Calculations with PBEsol in Quantum ESPRESSO were used to establish the pressure at which ScV3As5 (P-62m) attained a mean nearest-neighbour distance of 2.345 Å, with a tolerance of 0.002 Å. The grid of settings comprised 0, 2, 4 and 6 GPa only.

A first calculation was made at 0 GPa and gave 2.379 Å. Because pressure usually brings the atoms closer together, and the result up to that point was too high, 2 GPa was chosen next. It gave 2.361 Å.

A straight line through the last two runs reached the target at about 3.8 GPa. The nearest available setting was 4 GPa, which gave 2.345 Å. This agreed with the target of 2.345 Å within the tolerance, and no more runs were needed after three runs.

The following table summarizes every run carried out for this section, in chronological order.

```
pressure (GPa)  mean nearest-neighbour distance (Å)
0                                             2.379
2                                             2.361
4                                             2.345
```